# Setting the mean nearest-neighbour distance of Si2Sn (Cm) by adjusting the share of Si replaced by Ge

Here the goal is a mean nearest-neighbour distance of 2.4434 Å for Si2Sn (Cm), within 0.0050 Å, and the setting to vary is share of Si replaced by Ge. All runs use PBEsol in GPAW. The available runs are at 0, 12.5, 62.5, 75 and 100 %, and computing at any other setting was not possible.

First try: 0 %, which gives 2.4262 Å.

With the first run at the end of the range already too low, the search could only move one way. Running 62.5 % gave 2.4758 Å.

Linearly, the last two runs point to about 22 %. I used 12.5 %, the nearest setting, and got 2.4423 Å.

That is within tolerance of the target, so the search stops here.